This part of the work searches over pressure for TiCu (WC type) until its lattice parameter c matches 4.5115 Å to within 0.0010 Å, using r2SCAN calculations in GPAW 26.7.0. For now, the set of settings we can run is limited to 0, 1.5, 3 and 4.5 GPa.

First up is the run at 4.5 GPa, which gives 4.4924 Å. So far the result is too low. Since pressure usually shortens the lattice parameters, we moved to 3 GPa next, and that gave 4.5018 Å. Following a straight line through the last two runs, the target should be near 1.5 GPa. At 1.5 GPa, the nearest setting available, we get 4.5116 Å. That is within the tolerance, so the search ends here after three runs.